This run series determines the strain along [100] under uniaxial stress at which the band gap of Ba2ZrHfO6 (P4/mmm) reaches 4.85 eV, within 0.02 eV. Each run is an HSE06@PBE calculation in GPAW 26.7.0. PBE was used for an earlier relaxation of the crystal structures. Calculations are restricted to the settings 0, +1.5, +3 and +4.5 %.

At +4.5 %, the first run gives 4.82 eV. With +1.5 %, the second run gives 5.01 eV. It is chosen because the first run, made at the end of the range, gave a value that is too low. Only one side of the range was left to search. Since the target lies between the values at +1.5 % and +4.5 %, the search narrows to that range. The next setting is +3 %. It gives 4.91 eV. The results for the neighbouring settings +3 % and +4.5 % enclose the target of 4.85 eV. Both lie outside the tolerance. The workflow reports +4.5 % as the closest, with 4.82 eV. A straight line through the two results crosses the target at about +4.0 %.